There are 10 crystals of four elements to choose from. We want one with an effective hole mass of 0.46 mₑ, give or take 0.02 mₑ. Each candidate is calculated in turn with r2SCAN in VASP 6.6.1.

Earlier calculations give the minimum direct gap of each candidate. The table lists them.

| candidate | minimum direct gap (eV) |
|---|---|
| Al2InBN4 (Cm) | 2.54 |
| CaHfAl2O6 (R32) | 4.53 |
| Mg3Zn2Cd3Te8 (Pm) | 1.64 |
| Al2CuAgTe4 (P1) | 0.38 |
| MgTi2ZnO6 (C2/c) | 4.08 |
| NbAlPb2O6 (Pmm2) | 1.94 |
| HfGeSn2As4 (Cm) | 0.86 |
| HfAg2PbO4 (P-6m2) | 0.75 |
| Ge3TeSeS (P3m1) | 0.78 |
| TiSnPb2O6 (I4mm) | 3.09 |

Earlier results give a useful hint, at least for crystals of four elements. The minimum direct gaps and effective hole masses mostly move together. So a candidate with a larger minimum direct gap likely has a larger effective hole mass. Al2InBN4 comes first. It gives 0.80 mₑ. The result is above the target. We turn to a crystal with a smaller minimum direct gap: NbAlPb2O6, at 1.94 eV. Its result is 0.51 mₑ. Fitting a straight line to the last two results gives a minimum direct gap of about 1.84 eV. So Mg3Zn2Cd3Te8 is next, at 1.64 eV. Its result is 0.35 mₑ. The search has not found the crystal it was after. Its minimum direct gap should be between 1.64 eV and 1.94 eV, judging by the results so far and by the rule that steered the search. None of the candidates not yet tried lies there. The nearest result was for NbAlPb2O6, at 0.51 mₑ.